Screening of crystals that contain gallium by effective electron mass

This search looked among 12 crystals that contain gallium for one with an effective electron mass of 0.07 mₑ, within 0.01 mₑ, calculating one candidate after another with LDA in SIESTA 5.4.2. Before these calculations, the structures had been relaxed with PBEsol.

Earlier calculations had already given the band gap of every candidate. These values are listed below.

\begin{tabular}{lrr}
\hline
candidate & structure & band gap (eV) \\
\hline
Al3Ga4P7 & R3m & 1.374 \\
Ga5InN6 & R3 & 1.497 \\
AlGa5As6 & P3m1 & 0.502 \\
Al3Ga4As7 & R3m & 0.771 \\
Al2GaIn2As5 & Cm & 0.546 \\
Ga2AgAuS4 & P222\_1 & 0.509 \\
Al3Ga4N7 & R3m & 2.529 \\
Ga2SiGeO7 & Cm & 2.618 \\
ScGaCu2O4 & P312 & 1.722 \\
ScAlGa2N4 & P-42m & 2.653 \\
GaIn3P4 & R3m & 0.486 \\
Sc2GaN3 & P-3m1 & 0.668 \\
\hline
\end{tabular}

Previous results for crystals that contain gallium indicated that the effective electron mass mostly rose with the band gap, those with a larger band gap having a larger effective electron mass. The search followed this.

For Al3Ga4N7, the first candidate, the effective electron mass came out as 0.23 mₑ.

Since the value exceeded the target, Ga5InN6, with its smaller band gap of 1.497 eV, was taken next, giving 0.15 mₑ.

This was too high, so a crystal with a smaller band gap came next: Al3Ga4P7, whose band gap was 1.374 eV. It gave 0.37 mₑ.

With Al3Ga4P7, the result moved away from the target despite its band gap. The rule of thumb did not hold here, and the search went on. Being too high, the result pointed to a smaller band gap. GaIn3P4 (0.486 eV) was calculated next and gave 0.07 mₑ.

The crystal sought had been found, after four runs.